Using PBE+D4 in CP2K 2026.2, we calculate the volume per atom of 14 crystals of three elements one by one until one reaches 29.6 Å³ within 0.7 Å³. The mean atomic mass of each candidate is already known:

```
candidate  structure  mean atomic mass (u)
BiSbTe3          R3m                 142.7
ZnCdO2           R3m                  52.4
AlBN2           P3m1                  16.5
Ga3AsN2         Imm2                  52.0
AlGa3Sb4       P-43m                  90.4
MgZnSe2          R3m                  61.9
B4Sb3P         P-43m                  54.9
KNaF2           R-3m                  25.0
InTlP2           R3m                  95.3
Ga3PN2          Amm2                  44.7
Al4BiSb3       P-4m2                  85.3
Zn4Te3O        P-43m                  82.5
Zn2CdO3         Imm2                  48.5
MgZnTe2          R3m                  86.2
```

Among crystals of three elements, a higher mean atomic mass has mostly gone with a larger volume per atom in earlier results, and the choice follows this. BiSbTe3 comes first and gives 33.0 Å³. This is too high, so next is a crystal with a lower mean atomic mass: AlGa3Sb4, with 90.4 u. It gives 28.9 Å³. This crystal fits the target within tolerance, so the search stops here.